### The density of Y2Sc2InN5 (R3m) as we varied the biaxial strain in the (11-20) plane

We wanted to find the biaxial strain in the (11-20) plane at which Y2Sc2InN5 (R3m) had a density of 6.149 g/cm³, give or take 0.020 g/cm³. For that we ran AM05 in SIESTA. Only the settings -4.5, -3, -1.5 and 0 % are admissible for the calculations.

We opened with a run at 0 %. It returned 5.882 g/cm³. At this point the value was too low. We knew that stretching a crystal usually lowers its density, so we moved to -3 %, which gave 6.138 g/cm³. That fell inside the tolerance, and we were done after two runs.